**Adjusting the transverse strain of Al2NiCu4Ag (R3m) by strain along [11-20] under uniaxial stress**

At which strain along [11-20] under uniaxial stress does Al2NiCu4Ag (R3m) attain a transverse strain of -0.444 %, within a tolerance of 0.060 %? Calculations with PET-OMat-S in UPET are used to answer this. Calculations are available only at the following settings: -1.6, -0.8, +0.8 and +1.6 %.

Starting at +0.8 %, the value obtained is -0.332 %.

At this stage the result is too high. It is known that a crystal that is stretched in one direction usually shrinks across it. The search therefore moves to +1.6 %, where the calculated value is -0.630 %. Since +0.8 % and +1.6 % are neighbours and their results fall on either side of -0.444 % without meeting the tolerance, no further setting remains to be tried. Of the two, +0.8 % comes closest, with -0.332 %. Interpolating linearly gives an estimate of about +1.10 %.